A value of the pressure is sought for which BaZrCl2O2 (P4mm) has a lattice parameter a of 3.782 Å, within 0.005 Å. The lattice parameter a is calculated with PBEsol using Quantum ESPRESSO 7.5. Calculations are available only at the settings 0, 4, 8 and 16 GPa.

The search is begun at 8 GPa, where 3.736 Å is found. Because pressure usually shortens the lattice parameters, a value that is too low indicates on which side the search should continue. Accordingly, 0 GPa is tried next, and 3.784 Å is obtained. The result agrees with the target, 3.782 Å, to within the tolerance. The search is therefore stopped. From interpolation between the runs, about 0.33 GPa is estimated for exactly 3.782 Å.